Task: find the share of S replaced by Se at which FeS2 (Pnnm) has a Young's modulus of 300.5 GPa, within 4.0 GPa. The runs use PBEsol in VASP. Runs are possible only at 0, 25, 50, 75 and 100 %.

Start at 75 %. The result is 259.9 GPa. Too low. One point cannot show the direction. We try 100 % and get 247.6 GPa. Wrong direction. The next run is at 50 %, on the other side. It gives 280.1 GPa. Draw a straight line through the last two results. It meets the target near 19 %. So the next run is at 25 %, which gives 299.4 GPa. This meets the target 300.5 GPa. No further runs are needed.